For HfNiGe (half-Heusler), I searched for the biaxial strain in the (001) plane that gives a volume per atom of 15.74 Å³ within 0.04 Å³, using PBEsol in VASP. The setting can only take the values -2, -1, 0, +1 and +2 %.

First run, at 0 %: 16.12 Å³. Current result: too high. Stretching a crystal usually gives it more volume, so the correction points one way, and -2 % is the next run. It gives 15.73 Å³.

That is close enough to 15.74 Å³ to be within the tolerance, so no further runs are needed. Interpolated between the runs, 15.74 Å³ exactly corresponds to about -1.95 %.